A target volume per atom among crystals that contain oxygen

Out of 13 crystals that contain oxygen, one is sought whose volume per atom equals 13.259 Å³ within 0.600 Å³. The volume per atom is computed candidate by candidate with PET-MAD-S 1.6+D3(BJ) in UPET. For each candidate the mean atomic mass is known in advance, as listed below.

```
candidate,structure,mean atomic mass (u)
ZnO,rock salt,40.7
ZnO,wurtzite,40.7
BeO,P4_2/mnm,12.5
LuYV2O8,I-4m2,41.1
HfSnO4,Cmmm,60.2
NaCoO2,R-3m,28.5
Tl2O,R-3m,141.6
Sr3WO6,R-3,54.3
SrHfO3,Cmcm,62.8
TiO2,rutile,26.6
Na2HfMoO6,R3,41.6
BaHgO2,R-3m,92.5
CO2,P4_12_12,14.7
```

In crystals that contain oxygen, the volume per atom has mostly increased with the mean atomic mass in earlier results. The search relies on this tendency when choosing candidates.

1. ZnO (rock salt) is calculated first. The result is 9.567 Å³.
2. Since the result is too low, a candidate with a higher mean atomic mass is chosen. SrHfO3 has a mean atomic mass of 62.8 u and gives 13.551 Å³.

This crystal meets the target of 13.259 Å³ within the tolerance. Two runs were needed in total.